At what biaxial strain in the (0001) plane does the density of Li2ZrF6 (P-31m) come to 3.661 g/cm³, within a tolerance of 0.005 g/cm³? This is settled by calculations at the SCAN level in GPAW 26.7.0. Calculations are, however, available only at -1, -0.5, 0, +0.5 and +1 %, so the answer must be drawn from these settings alone.

The calculation at 0 % returns 3.716 g/cm³.

Because stretching a crystal usually lowers its density, a value that is too high indicates which side of the range to explore. The next run, at +1 %, yields 3.662 g/cm³. This agrees with the target of 3.661 g/cm³ to within the tolerance, and the search ends after two runs.